**Finding the biaxial strain in the (10-10) plane that gives ZnHgSeS (P3m1) a chosen band gap**

At which biaxial strain in the (10-10) plane does the band gap of ZnHgSeS (P3m1) come to 0.485 eV, within 0.007 eV? The following runs with vdW-DF-C09 in SIESTA 5.4.2 settle this. The workflow can run calculations only at -4.5, -3, -1.5 and 0 %.

At 0 %, the first calculation gives 0.511 eV.

With the first result too high and the first setting already at the edge of the range, there is only one direction left to search. Running -3 % next gives 0.466 eV.

A straight line through the last two runs reaches the target at about -1.7 %. The nearest setting available is -1.5 %, which gives 0.501 eV.

Since -3 % and -1.5 % are neighbours and their results enclose 0.485 eV without either being within the tolerance, no available setting satisfies the criterion. The closest result, 0.501 eV, comes from -1.5 %. A straight line drawn between the two results meets the target at about -2.2 %.